**Determination of the biaxial strain in the (001) plane at which SnSiO4 (Pc) reaches a specified minimum direct gap**

This entry records the search for the biaxial strain in the (001) plane at which the minimum direct gap of SnSiO4 (Pc) reaches 2.558 eV, within 0.010 eV. Each run is a PBEsol calculation performed in Quantum ESPRESSO. Relaxation of the crystal structures had been carried out beforehand with r2SCAN. Calculations are available only at the following settings: -2, -1, 0, +1 and +2 %.

The first run, at 0 %, gives 2.709 eV. This is above the target. Since a single run does not show which direction to take, a second run is made at +1 %. It gives 2.640 eV. The straight line defined by the last two runs meets the target at approximately +2.2 %. The next run is therefore made at +2 %, the nearest available setting, giving 2.559 eV. This value meets the target of 2.558 eV within the tolerance, which concludes the search.

The table that follows gathers all of the runs described above, in their original order.

\begin{tabular}{lr}
\hline
strain (\%) & minimum direct gap (eV) \\
\hline
0 & 2.709 \\
1 & 2.640 \\
2 & 2.559 \\
\hline
\end{tabular}